The question is which biaxial strain in the (010) plane brings the minimum direct gap of HfSnO4 (P2/c) to 3.171 eV, within 0.007 eV. It is answered with PBE in CP2K. The data set covers -3.6, -2.4, -1.2 and 0 % and no other settings.

At -1.2 %, the first run gives 3.101 eV. This is below the target, and the direction is not yet known. The next run is at -3.6 % and gives 3.172 eV. This is within the tolerance. The search ends here.